## Candidates among crystals of the CsCl type for a wanted formation energy

I looked for a formation energy of -1.62 eV/atom, within 0.10 eV/atom, among 9 crystals of the CsCl type. Each candidate was calculated in turn, using LDA in the unnamed code. These are the known mean atomic masses of the candidates:

```json
[
  {"candidate": "CuZn", "mean atomic mass (u)": 64.5},
  {"candidate": "AuZn", "mean atomic mass (u)": 131.2},
  {"candidate": "NiAl", "mean atomic mass (u)": 42.8},
  {"candidate": "CaO", "mean atomic mass (u)": 28.0},
  {"candidate": "KF", "mean atomic mass (u)": 29.0},
  {"candidate": "BaS", "mean atomic mass (u)": 84.7},
  {"candidate": "BaO", "mean atomic mass (u)": 76.7},
  {"candidate": "ScPd", "mean atomic mass (u)": 75.7},
  {"candidate": "SrO", "mean atomic mass (u)": 51.8}
]
```

Earlier results for crystals of the CsCl type show that those with a higher mean atomic mass mostly have a higher formation energy. I used that to pick the next candidate.

1. SrO came first, with a result of -2.73 eV/atom.
2. That falls short. A crystal with a higher mean atomic mass should help, so I ran BaO, whose mean atomic mass is 76.7 u. It gave -2.61 eV/atom.
3. Too low. Next was BaS, with a higher mean atomic mass of 84.7 u. The result was -2.06 eV/atom.
4. The value was too low, so the next candidate needed a higher mean atomic mass. AuZn has 131.2 u. Its result was -0.23 eV/atom.

I stopped the search after four runs. We were aiming at -1.62 eV/atom, and the crystal did not turn up. From the results and the search rule, its mean atomic mass should be between 84.7 u and 131.2 u. There is no untried candidate in that range. The nearest result was for BaS, at -2.06 eV/atom.